### Finding a crystal with a chosen shear modulus among crystals that contain gallium

The target is a shear modulus of 80 GPa, within 3 GPa. The candidates are 11 crystals that contain gallium. One candidate at a time is calculated with PBEsol+D3 in SIESTA 5.4.2. The following table shows the mean nearest-neighbour distance for each candidate. The values come from earlier calculations.

| candidate | structure | mean nearest-neighbour distance (Å) |
|---|---|---|
| GaAlN2 | P3m1 | 1.907 |
| MgGaInSe4 | R3m | 2.533 |
| Ga4TeSe2S | P3m1 | 2.458 |
| Ga3InAs4 | P-43m | 2.483 |
| Ga2TeSe | R3m | 2.500 |
| ZnGa2O4 | spinel | 1.975 |
| AlGa2Sb3 | P3m1 | 2.649 |
| Ga3AlAs4 | P-43m | 2.451 |
| AlGaTl2Se4 | I-42m | 2.627 |
| GaTlSe2 | I4/mcm | 2.645 |
| GaN | zinc blende | 1.947 |

For crystals that contain gallium, the mean nearest-neighbour distance and the shear modulus tend to move in opposite directions. A larger mean nearest-neighbour distance usually means a lower shear modulus. The search uses this pattern. First, Ga2TeSe is calculated. It gives 19 GPa. This is below the target. The next candidate should have a smaller mean nearest-neighbour distance. The choice is ZnGa2O4 (1.975 Å), which gives 81 GPa. This crystal is the one that was looked for.